## Screening of crystals that contain manganese for a target mean nearest-neighbour distance

Among 9 crystals that contain manganese, the aim was to find one with a mean nearest-neighbour distance of 2.5211 Å, within 0.0300 Å. Each candidate was calculated separately with PBEsol in the unnamed plane-wave code. The known mean atomic mass of the candidates is listed in the next table.

```
candidate    structure  mean atomic mass (u)
Mn5In6Co          Immm                  85.2
MnFe3Ni2Pt2       Pmmm                  91.3
MnZnF6           Fm-3m                  29.3
ZrMnF6           Fm-3m                  32.5
MnCu2             Immm                  60.7
MnZn4Sn            R3m                  72.5
LiMn2FeO6           R3                  26.9
K4Na2MnCl8      I4/mmm                  36.1
MnFeNiPt5         Immm                 143.1
```

Among crystals that contain manganese, a higher mean atomic mass had mostly come with a larger mean nearest-neighbour distance in earlier results, so this trend was followed when picking candidates.

For the first candidate, ZrMnF6, the mean nearest-neighbour distance was 2.0205 Å. Because the result was too low, the search turned to a higher mean atomic mass. Mn5In6Co, with a mean atomic mass of 85.2 u, gave 2.6675 Å. A linear estimate from the last two results placed the target at a mean atomic mass of about 73.3 u. The nearest candidate left was MnZn4Sn (72.5 u), which gave 2.6614 Å. Because the result was too high, the search turned to a lower mean atomic mass. MnCu2, with a mean atomic mass of 60.7 u, gave 2.5253 Å. The result was within the tolerance, so this crystal was the one looked for.